## Dependence of the density of BiSb3Te4Se2 (Cm) on biaxial strain in the (001) plane

For BiSb3Te4Se2 (Cm), the aim is a density of 6.885 g/cm³ within 0.010 g/cm³, reached by varying the biaxial strain in the (001) plane. The runs use PBEsol in VASP 6.6.1. Runs can be carried out at -1.6, -0.8, 0, +0.8 and +1.6 %, and at no other setting.

The search begins at 0 %, where the result is 6.756 g/cm³. The value obtained so far is too low. Since stretching a crystal usually lowers its density, the next run uses -1.6 %, which gives 6.884 g/cm³. The target of 6.885 g/cm³ is thereby met within the tolerance, and the search ends after two runs.